Searching over pressure for a target band gap in AlSb (zinc blende)

At which pressure does the band gap of AlSb (zinc blende) come to 1.29 eV, within 0.03 eV? I answered this with r2SCAN calculations in the unnamed plane-wave code. The settings are limited to -2, -1, 0, 0.9, 2.1, 4.5, 9, 15, 22.5 and 30 GPa, so any run has to use one of them.

My first run was at 0 GPa. It gave 1.51 eV.

The result lies above the target, but one run says nothing about the direction, so I added a run at 0.9 GPa. That gave 1.49 eV.

The last two runs put the target at about 9.90 GPa on a straight line. At 9 GPa, the nearest available setting, I got 1.30 eV.

Since this lies within the tolerance, no further runs were needed. The search took three runs in total.